**Step by step: choosing the shear strain between [1-100] and [0001] for a wanted minimum direct gap in ScAlInN3 (P3m1)**

Here we want to know what shear strain between [1-100] and [0001] brings the minimum direct gap of ScAlInN3 (P3m1) to 1.543 eV, within a tolerance of 0.006 eV. Each step is a calculation with PBE using Quantum ESPRESSO. Keep in mind that runs can only be done at the following settings: 0, +1.8, +3.6 and +5.4 %.

Our first try is at +1.8 %, and it gives 1.503 eV. This value is below the target, and one point alone does not show the direction to move. A second run at +5.4 % gives 1.422 eV.

Next, we draw a straight line through the last two points. It meets the target near 0.0 %, so we run at 0 %, the closest setting, and get 1.547 eV. We are now within the tolerance, which ends the search after three runs.